Crystals of four elements: selection by band gap

Among 11 crystals of four elements, a crystal is sought whose band gap equals 1.04 eV, within 0.10 eV. Each candidate is calculated in turn with RPBE in VASP. For the relaxation of the structures, which was done first, PBE was used. Known values of the mean atomic mass for all candidates appear in the table below.

| candidate | structure | mean atomic mass (u) |
|---|---|---|
| Ga2InAs2P | P3m1 | 72.5 |
| YSc2Al2N5 | R3m | 30.3 |
| YAl6InO12 | P1 | 27.9 |
| AlIn2AsP2 | Imm2 | 65.6 |
| Mg2TiGeO6 | R3 | 26.5 |
| MgZnSeS | P3m1 | 50.2 |
| KLiNb2O6 | R3m | 32.8 |
| Mn2Rh2Pb3Sb | Pm | 132.4 |
| TaNbWC3 | P-6 | 82.3 |
| Lu4NbAlO10 | Cc | 61.2 |
| Li2TaNbO6 | R-3 | 38.4 |

Among crystals of four elements, a higher mean atomic mass has mostly gone with a smaller band gap in earlier results. The choice of candidate follows this.

1. As a starting point, MgZnSeS is calculated, giving a band gap of 2.06 eV.
2. Because the last result is too high, Ga2InAs2P is chosen next for its higher mean atomic mass, 72.5 u. It yields 0.00 eV.
3. The last two results, on a straight line, point to a mean atomic mass near 61.2 u. Among the candidates not yet calculated, Lu4NbAlO10 (61.2 u) lies nearest and gives 3.62 eV.
4. Joining the last two results by a straight line gives a mean atomic mass of roughly 69.3 u for the target. With a mean atomic mass of 65.6 u, AlIn2AsP2 is the closest of those left, and its result is 1.00 eV.

The result matches the target of 1.04 eV within the tolerance, so this is the crystal that was looked for.